Strain along [1-100] under uniaxial stress needed for a chosen density of states near the Fermi level in HfWN2 (P-6m2)

We look for the strain along [1-100] under uniaxial stress at which HfWN2 (P-6m2) has a density of states near the Fermi level of 0.376 states/eV per atom. A deviation of up to 0.007 states/eV per atom is accepted. Each run is a PBEsol calculation with VASP. Runs are only possible at -3, -1.5, 0, +1.5 and +3 %.

Run 1 is at 0 % and gives 0.358 states/eV per atom. This is too low. One run does not show which way to go, so we try +1.5 % next. It gives 0.341 states/eV per atom. Drawing a straight line through the last two results gives about −1.6 %. The next run is at −1.5 %, the nearest option. The result is 0.391 states/eV per atom. The search ends without a match. The target, 0.376 states/eV per atom, falls between the results for the neighbouring settings −1.5 % and 0 %. Both miss it by more than the tolerance. −1.5 % comes closest, at 0.391 states/eV per atom. Interpolating linearly gives about −0.8 %.